The aim is to identify, among 14 films that contain arsenic, a crystal with an ionisation energy within 0.02 eV of 5.58 eV. The ionisation energy is obtained with HSE03 in VASP for a single candidate at a time. Before these calculations, the structures were relaxed with a different method, PBEsol.

Previous calculations have established the band gap of all candidates. The values are collected in the table that follows.

| candidate | crystal structure | film | band gap (eV) |
|---|---|---|---|
| GaBAs2(11-20) | R3m | 7.4 Å | 1.1 |
| Al4Sb3As(010) | Cm | 4.3 Å | 1.9 |
| In2AsP(110) | – | 9 Å, P at the surface | 1.4 |
| AlIn2Sb2As(11-20) | P3m1 | 4.4 Å | 1.8 |
| Ga3As2P(100) | Imm2 | 5.9 Å | 0.7 |
| GaAs(110) | zinc blende | 6.0 Å | 0.6 |
| In3SbAs2(11-20) | P3m1 | 6.6 Å | 0.7 |
| GaIn2As3(100) | I-4m2 | 4.2 Å | 1.7 |
| GaInAs2(11-20) | R3m | 10.4 Å | 1.2 |
| Al3As2P(11-20) | P3m1 | 9.9 Å | 1.3 |
| AlAs(10-10) | wurtzite | 10.4 Å | 2.0 |
| AlGaInAs3(10-10) | – | 7 Å, As at the surface | 1.4 |
| In3AsP2(11-20) | P3m1 | 10.5 Å | 1.4 |
| Ti2Rh2SbAs(110) | – | 8 Å, Sb at the surface | 0.3 |

Among films that contain arsenic, a larger band gap has generally gone together with a higher ionisation energy in earlier results, and the search makes use of this. Starting with GaBAs2(11-20), one obtains an ionisation energy of 5.27 eV. The value lies below the target. The search therefore turns to GaIn2As3(100), whose band gap of 1.7 eV is larger, and obtains 5.34 eV. As the result falls short of the target, the next candidate should have a larger band gap. Al4Sb3As(010), with 1.9 eV, gives 5.58 eV. This crystal is the one sought, and the search concludes after three runs.